I want to find the biaxial strain in the (001) plane at which Yb2Ti2O7 (Fd-3m) has a birefringence of -0.0380, within 0.0030. For this I use PBEsol in VASP. For this question I work with the settings 0, +1.5, +3 and +4.5 % only, because those are the ones at which a run can be done.

My first calculation is at 0 %. It gives 0.0000. My first run used a setting at one end of the range, and the value came out too high. That leaves settings on one side only, so I try +3 % next, which gives -0.0382. This is near enough to -0.0380, and the search is finished.